## Tuning the mean nearest-neighbour distance of GaInO3 (Cm) through the biaxial strain in the (100) plane

The mean nearest-neighbour distance of GaInO3 (Cm) should come to 1.965 Å, within 0.001 Å. The question is which biaxial strain in the (100) plane achieves this, and PBE calculations in VASP settle it. Runs were possible at a fixed set of values, namely -3, -1.5, 0, +1.5 and +3 %.

We start at 0 %. The result is 1.977 Å.

The result is too high. Basic physics says that stretching a crystal usually moves its atoms apart. This makes -3 % the sensible next setting. It returns 1.965 Å. That is within the tolerance, so the search ends here.